The target is a minimum direct gap of 1.342 eV for Al4AsP3 (Amm2), within 0.003 eV. The corresponding strain along [010] under uniaxial stress is located by a sequence of LDA calculations in FLEUR. The crystal structures used here had previously been relaxed with r2SCAN. Only the settings -1.2, 0, +1.2 and +2.4 % are accessible to the calculations.

At +1.2 %, the first calculation yields 1.278 eV. This is too low, and a single run does not show in which direction to move. A second run is therefore made at −1.2 %, giving 1.350 eV. Since the results at −1.2 % and +1.2 % bracket the target, an intermediate setting, 0 %, is chosen next. The value there is 1.342 eV. With this result inside the tolerance, the search ends.